Which of 14 films that contain arsenic has an electron affinity of 4.298 eV, within 0.030 eV? The electron affinity is calculated for one candidate at a time with PBE+D3(BJ) in CP2K. Structures had previously been relaxed with PBE.

Earlier calculations provide the band gap for every candidate, as shown below.

\begin{tabular}{lrrr}
\hline
candidate & crystal structure & film & band gap (eV) \\
\hline
Al3SbAsP(010) & Imm2 & 8.2 Å & 0.7 \\
Ga3AlAs4(010) & Cm & 6.1 Å & 0.9 \\
GaIn2SbAs2(11-20) & P3m1 & 8.8 Å & 0.8 \\
Ga4CdAs4Se(11-20) & R3m & 8.2 Å & 1.1 \\
Ga5Sb3As2(110) & – & 11 Å, As at the surface & 0.4 \\
Ga2In3As5(010) & Cm & 6.4 Å & 0.5 \\
Al2Ga2InAs5(010) & Cm & 8.2 Å & 1.2 \\
GaInSbAs(11-20) & R3m & 6.6 Å & 0.2 \\
AlInAsP(11-20) & R3m & 12.4 Å & 1.1 \\
Al3In2Sb4As(11-20) & R3m & 6.7 Å & 0.3 \\
Al2InAs2P(100) & Imm2 & 8.2 Å & 1.3 \\
Al2AsP(11-20) & R3m & 6.0 Å & 0.3 \\
Al3B3AsN5(11-20) & – & 9 Å, As at the surface & 1.5 \\
Al2Ga3As3P2(11-20) & R3m & 8.0 Å & 1.1 \\
\hline
\end{tabular}

Earlier results for films that contain arsenic show that those with a larger band gap mostly have a smaller electron affinity, which guides the choice of candidates.

Al2AsP(11-20) is taken first and gives 5.214 eV. The value is too high. Al2InAs2P(100) is calculated next, because its band gap of 1.3 eV is larger. The result is 4.116 eV. Since the value is too low, AlInAsP(11-20) follows, with its smaller band gap of 1.1 eV. The result is 4.032 eV. Against the rule of thumb, AlInAsP(11-20) lies further from the target, a sign that band gap is not all that counts. To raise the result, GaIn2SbAs2(11-20), with a smaller band gap of 0.8 eV, is calculated next: 3.978 eV. With GaIn2SbAs2(11-20) the result moved away from the target, so band gap is an imperfect guide. To raise the result, Ga2In3As5(010), with a smaller band gap of 0.5 eV, is calculated next: 4.339 eV. To lower the result, Al3SbAsP(010), with a larger band gap of 0.7 eV, is calculated next: 4.288 eV. This meets the target of 4.298 eV within the tolerance, so the crystal is the one looked for.